At which biaxial strain in the (10-10) plane does the volume per atom of Ru (hcp) come to 13.828 Å³, within 0.020 Å³? We find out with r2SCAN in VASP. We can run the calculation only at 0, +0.75, +1.5 and +2.25 %.

At 0 % the calculation gives 13.546 Å³. Physics points the way here: stretching a crystal usually gives it more volume. With the value too low, we pick +1.5 %. The result is 13.830 Å³. That is close enough to 13.828 Å³, and we stop here after two runs.